# Crystals of space group P6_3/mmc: selection by entropy at 298 K

Target: an entropy at 298 K of 40.83 J/(K·mol of atoms), within 1.00 J/(K·mol of atoms). Candidates: 10 crystals of space group P6_3/mmc. Each is calculated in turn with PET-OMAD-S, using UPET 0.3.1. The table lists the known mean atomic mass of each candidate.

```
candidate	mean atomic mass (u)
AlAgO2	42
Ag	108
KZnP	45
ScInO3	42
BaLiSb	89
Nb2AsC	68
CaSe	60
Na3Sb	48
BaMg2	62
LiO	11
```

In earlier results for crystals of space group P6_3/mmc, mean atomic masses and entropies at 298 K mostly rise together. A higher mean atomic mass thus suggests a higher entropy at 298 K. The first candidate is LiO. Its entropy at 298 K comes out as 15.03 J/(K·mol of atoms). Too low, so next a crystal with a higher mean atomic mass: Nb2AsC, at 68 u. It gives 22.82 J/(K·mol of atoms). Since the value is too low, the next candidate has a higher mean atomic mass: Ag, with 108 u. Result: 40.91 J/(K·mol of atoms). This matches the target of 40.83 J/(K·mol of atoms), so this crystal is the one sought. The search ends after three runs.